Which of 8 crystals that contain sulfur has a band gap of 5.3 eV (tolerance 0.1 eV)? Candidates are evaluated sequentially with PBE0 in VASP. Geometries were taken from a preceding PBEsol relaxation. The candidates and their known mean atomic mass:

| candidate | mean atomic mass (u) |
|---|---|
| Na6LiCuS4 (C2/m) | 28.1 |
| Ge6TeSe3S2 (P1) | 72.0 |
| Na2MgSeS (I2_12_12_1) | 36.3 |
| ScCuS2 (P3m1) | 43.2 |
| MgS (P6_3mc) | 28.2 |
| Cu3AsS3 (R3c) | 51.7 |
| Sn4Se5S3 (P1) | 80.5 |
| Na2S3 (Cmc2_1) | 28.4 |

Previous results for crystals that contain sulfur establish a tendency for the band gap to be smaller where the mean atomic mass is higher. The search makes use of this.

1. Starting with Sn4Se5S3, the band gap is 2.9 eV.
2. The value falls short of the target. ScCuS2, whose mean atomic mass is lower at 43.2 u, is calculated next. It gives 2.5 eV.
3. Contrary to the rule, the result for ScCuS2 is further from the target. Mean atomic mass therefore does not fully control the result. A lower mean atomic mass should raise the result, so we calculate MgS, with 28.2 u, and find 5.3 eV.

With this result, the crystal matching the target of 5.3 eV is found.